For Ge6TeSe3S2 (P1), which biaxial strain in the (001) plane gives a mean nearest-neighbour distance of 2.548 Å, within 0.001 Å? We answer this with calculations in GPAW, using PBEsol. Calculations can be run only at the following settings: -3, -2, -1 and 0 %.

The search starts at 0 %. The result there is 2.574 Å. The value so far is too high. Since stretching a crystal usually moves its atoms apart, the next setting to try is −2 %, which gives 2.558 Å. Drawing a straight line through the last two results, we expect the target at about −3.2 %. The nearest setting we can use is −3 %. It gives 2.548 Å. The value lies inside the tolerance, so the search finishes with three runs.